Finding the share of Ti replaced by Sn that gives TiO2 (P6_222) a target density

For TiO2 (P6_222) we ask which share of Ti replaced by Sn gives a density of 3.1 g/cm³ within 0.1 g/cm³. The answer comes from a series of PBE calculations carried out in Quantum ESPRESSO 7.5. Only 0, 33.3, 66.7 and 100 % can be chosen as settings for a run.

We begin with 33.3 %, which gives 2.7 g/cm³.

Too low. With only one point we do not yet know which way to move, so we run at 66.7 % and get 3.1 g/cm³.

This matches the target of 3.1 g/cm³ within the tolerance, so the search stops after two runs.